### Screening films that contain aluminium by surface energy

The goal is a surface energy of 0.781 J/m², within 0.040 J/m². The candidates are 8 films that contain aluminium. We calculate them one after the other with MACE-MPA-0+D3(BJ), using MACE. For each candidate, the mean nearest-neighbour distance is known from earlier work. Here are the values.

| candidate | crystal structure | film | mean nearest-neighbour distance (Å) |
|---|---|---|---|
| Al4GaSb4P(11-20) | R3m | 8.5 Å | 2.5483 |
| Al3GaSbAs3(010) | Cm | 8.1 Å | 2.4619 |
| Al3SbAsP(010) | Cm | 4.1 Å | 2.3823 |
| Al5As3P2(11-20) | R3m | 5.9 Å | 2.3677 |
| Al2Ga2SiO8(001) | C2/m | 22.5 Å | 1.8107 |
| TaAlO4(010) | Pbcn | 5.7 Å | 1.8113 |
| Al5GaAs4P2(010) | Cm | 12.0 Å | 2.3742 |
| Al3PN2(100) | Imm2 | 8.4 Å | 1.9379 |

We use a trend from earlier results. In films that contain aluminium, a larger mean nearest-neighbour distance usually comes with a lower surface energy. First we calculate Al3PN2(100). Its surface energy is 1.679 J/m². This is too high. So we pick a crystal with a larger mean nearest-neighbour distance: Al4GaSb4P(11-20), with 2.5483 Å. It gives 0.667 J/m². From the last two points, a straight line suggests a mean nearest-neighbour distance near 2.4795 Å. We take Al3GaSbAs3(010), which has 2.4619 Å. The result is 0.799 J/m². This meets the target: Al3GaSbAs3(010) gives 0.799 J/m². The search took three runs.